Looking through crystals that contain gallium for the right band gap

The search ran over 11 crystals that contain gallium, looking for a band gap of 4.848 eV within 0.200 eV. Candidates were calculated one after another with rSCAN in VASP. The geometries came from an earlier relaxation with PBEsol. We already had the mean atomic mass for each candidate, as the table below shows.

```
candidate,mean atomic mass (u)
LaGaInCo (Cmmm),96
AlGa2SbP2 (Cm),58
GaInAsN (P3m1),68
Sc4Al3GaO12 (R3),26
Ga2Ru (P4/mmm),80
Zr3Hf2Ga (P-6m2),117
MgGa2SnN4 (Pm),42
Al2Ga5InAs8 (Cm),70
GaC2N (P222_1),27
Sc2AlGaO6 (P-6m2),28
GaPd (P2_13),88
```

Earlier work on crystals that contain gallium had shown that a higher mean atomic mass mostly meant a smaller band gap, so we chose accordingly. We started with LaGaInCo, which gave 0.000 eV. Since the result was below the target, we moved to a lower mean atomic mass and took Sc4Al3GaO12 (26 u), which gave 4.949 eV. That matched 4.848 eV, which made this the crystal we had been after.